Question: which of 11 crystals that contain magnesium has an effective hole mass of 0.796 mₑ, within 0.030 mₑ? We calculate the effective hole mass one candidate at a time, using LDA in Quantum ESPRESSO 7.5. The band gap of every candidate is already known from earlier calculations. Here they are.

```
candidate	structure	band gap (eV)
CaMg2PN	P4/mmm	0.33
MgCd2Te2Se	P3m1	0.76
LiMgAs	half-Heusler	1.24
Mg6Te2SeS3	P3m1	1.32
MgSe	rock salt	1.70
BaMg2Sb2	P-3m1	0.78
Mg2Ge2SbAs2P	C2	0.67
MgTi2PbO6	I4mm	1.93
BaMg2SbAs	C2/m	0.77
MgO	rock salt	5.04
MgCO3	R-3c	5.02
```

We pick candidates using earlier results for crystals that contain magnesium. In that group, band gaps and effective hole masses mostly rise together. For LiMgAs, the first candidate, we get 0.281 mₑ. Since the value is too low, we look for a larger band gap. MgTi2PbO6 has 1.93 eV. It gives 0.721 mₑ. Too low. We move to a larger band gap and try MgCO3 (5.02 eV). The result is 2.837 mₑ. The band gap range left open by the search is 1.93 eV to 5.02 eV. This range follows from the results so far and the rule used to pick candidates. There are no untried candidates inside it. The search therefore ends here, after three runs. Of the crystals tried, MgTi2PbO6 came closest with 0.721 mₑ.